A crystal with a chosen volume per atom among crystals of space group Cmcm

The task is to find which of 11 crystals of space group Cmcm has a volume per atom of 11.974 Å³, within 0.800 Å³. The volume per atom is calculated for one candidate at a time, with r2SCAN in VASP 6.6.1.

Each candidate's mean atomic mass is given in the following table.

| candidate | mean atomic mass (u) |
|---|---|
| CsAg2Cl3 | 75.83 |
| CaBi2 | 152.68 |
| NaMgPO3 | 21.04 |
| SrHfO3 | 62.82 |
| La3TaO7 | 64.52 |
| PtB | 102.95 |
| AlMoB | 44.58 |
| CsAu2Cl3 | 105.53 |
| CaSe4S | 64.67 |
| TiNi | 53.28 |
| CsCu2Cl3 | 61.06 |

Earlier results cover crystals of space group Cmcm. In them, a larger volume per atom usually accompanies a higher mean atomic mass. That trend guides which candidate comes next.

1. The opening candidate is CsCu2Cl3, with a result of 26.272 Å³.
2. The result is above the target. So a crystal with a lower mean atomic mass comes next: AlMoB, at 44.58 u. It yields 11.565 Å³.

It matches the target of 11.974 Å³. The search stops after two runs.